# Band gap across crystals of space group I-4

There are 11 crystals of space group I-4 to choose from. We want one whose band gap is 0.778 eV, to within 0.100 eV. The band gap is calculated for each candidate in turn, with GPAW at the LDA level. The volume per atom of every candidate is already known from earlier calculations. Here they are.

```
candidate,volume per atom (Å³)
VGaAg2Te4,28.375
Be2SiSnN4,9.382
GaFeAg2Te4,27.375
ZnGa2S4,19.825
LiGa2CuTe4,26.822
In2CdTe4,32.853
AgAuHgSiTe4,29.374
AlCuHg2Se4,24.043
YTaSiGeO8,9.984
Al2CdSe4,24.317
MgCdGe2P4,21.496
```

For crystals of space group I-4, earlier results link volume per atom and band gap. As the volume per atom rises, the band gap usually falls. The choice follows that link. We start with MgCdGe2P4. The result is 1.330 eV. This is too high. So we pick a crystal with a larger volume per atom: Al2CdSe4, at 24.317 Å³. It gives 2.029 eV. The rule of thumb fails for Al2CdSe4. Its result moved away from the target, so the volume per atom is not the whole story. Since the value is too high, we look for a larger volume per atom. In2CdTe4 has 32.853 Å³. It gives 0.752 eV. This is the crystal the search was after. It took three runs to find it.